The question was which of these 13 films that contain boron has an ionisation energy of 4.66 eV, give or take 0.07 eV. I ran the candidates one by one with PBEsol in GPAW 26.7.0.

Earlier calculations give the mean nearest-neighbour distance for each candidate:

| candidate | crystal structure | film | mean nearest-neighbour distance (Å) |
|---|---|---|---|
| GaInBAs3(11-20) | P3m1 | 5.8 Å | 2.254 |
| AlBBiAs(11-20) | R3m | 7.9 Å | 2.214 |
| NaBF4(001) | Cmcm | 3.4 Å | 1.571 |
| Al2B3P5(010) | Cm | 6.8 Å | 2.019 |
| CsBSe3(001) | P2_1/c | 5.9 Å | 2.297 |
| GaBSbAs(11-20) | R3m | 3.8 Å | 2.157 |
| InBAs2(11-20) | P3m1 | 3.8 Å | 2.144 |
| AlBP2(11-20) | R3m | 8.8 Å | 2.044 |
| BN(11-20) | wurtzite | 3.8 Å | 1.458 |
| B2PN(11-20) | P3m1 | 7.2 Å | 1.623 |
| B2SbAs(11-20) | R3m | 8.9 Å | 2.089 |
| BP(10-10) | wurtzite | 5.5 Å | 1.876 |
| AlInBAs3(100) | Imm2 | 3.8 Å | 2.256 |

Earlier results for films that contain boron show that those with a larger mean nearest-neighbour distance mostly have a lower ionisation energy. I used that to pick the next candidate.

The first run was for AlInBAs3(100). It gave an ionisation energy of 4.50 eV. That is too low, so I picked a crystal with a smaller mean nearest-neighbour distance: AlBBiAs(11-20), at 2.214 Å. It gave 4.69 eV. That matches 4.66 eV within the tolerance. This is the one. It took two runs.